This search concerns 10 films that contain germanium, of which one with an ionisation energy within 0.200 eV of 8.227 eV is to be found. Each candidate is evaluated separately in CP2K with PBE+D3(BJ). Prior to these calculations, the structures had been relaxed using PBEsol.

For each candidate, the band gap has been obtained in earlier calculations. These values are listed here.

```
candidate       crystal structure              film  band gap (eV)
GeO2(100)                  rutile            11.1 Å          2.062
Ge5Sn(010)                   Imm2  12.4 Å, H-capped          0.264
Ge2SnO6(001)                 C2/c            10.6 Å          1.123
SiGe3Sn2(010)                  Cm   4.2 Å, H-capped          1.858
Ge3Sn(001)                   C2/m   7.2 Å, H-capped          1.068
Si2GeN4(010)               P2_1/m             4.4 Å          0.665
GeSnO4(010)                  Cmmm             9.8 Å          0.830
Na3AlGeSe(010)               Ima2            13.8 Å          0.470
MgGeN2(11-20)                P3m1             8.0 Å          0.821
SiGeO4(001)                  P2_1             7.0 Å          2.943
```

In earlier results for films that contain germanium, the band gap and the ionisation energy mostly rise together: a larger band gap goes with a higher ionisation energy. This trend is used in selecting the next candidate. Starting with MgGeN2(11-20), a value of 4.978 eV was obtained. As the last result is too low, GeO2(100), with a larger band gap (2.062 eV), was calculated next and gave 8.310 eV. This is within the tolerance of the target, so this crystal is the one sought, and the search was ended after two runs.